## Finding the share of Ga replaced by Al at which GaInSb2 (P3m1) reaches a target band gap

Target: a band gap of 0.652 eV for GaInSb2 (P3m1), with a tolerance of 0.050 eV. We vary the share of Ga replaced by Al and calculate each case with PBEsol0 in VASP. We used structures already relaxed with r2SCAN and did not relax them again. Any run has to use one of 0, 33.3, 66.7 and 100 %. Settings in between are not available.

Run one, at 66.7 %: 1.398 eV. This is above the target, and one run is not enough to know which way to move. At 100 % the result is 1.730 eV. Wrong direction. We switch to 33.3 % on the other side and get 1.044 eV. We moved toward the target but not far enough. The next run, at 0 %, gives 0.671 eV. That is inside the tolerance. No further runs are needed.

The table below lists every run described above, in the order they were made.

```
share replaced (%)  band gap (eV)
66.7                        1.398
100                         1.730
33.3                        1.044
0                           0.671
```